# BiFeO3 (R3c) with the pressure varied to match a required lattice parameter a

For BiFeO3 (R3c), the question was which pressure would bring the lattice parameter a to 5.62 Å, within 0.01 Å. Runs with PBE in Quantum ESPRESSO 7.5 were made to settle it. Runs could be carried out only at 0, 1.5, 3, 4.5 and 6 GPa, so the search was restricted to these settings.

The first run, at 4.5 GPa, gave 5.57 Å. Given a value that was too low, and given that pressure usually shortens the lattice parameters, the search moved to 3 GPa. The calculation returned 5.58 Å. Moving the right way but not far enough, we took a further step to 1.5 GPa. It gave 5.60 Å. According to a straight line through the two latest points, the target lay near 0.0 GPa. A run at 0 GPa, as close to this as possible, gave 5.62 Å. The value was within the tolerance of the target, which ended the search.